For Si3GeO8 (C2), the biaxial strain in the (001) plane is sought at which the volume per atom equals 16.18 Å³ to within 0.07 Å³. The calculations use PBE in GPAW. Runs can be carried out at the following settings only: 0, +1.5, +3 and +4.5 %.

The initial run at 0 % gives a value of 15.22 Å³.

The value obtained is too low. Physically, stretching a crystal usually gives it more volume. The search accordingly proceeds to +3 %, with a result of 16.14 Å³. This is within the tolerance, and the search ends here.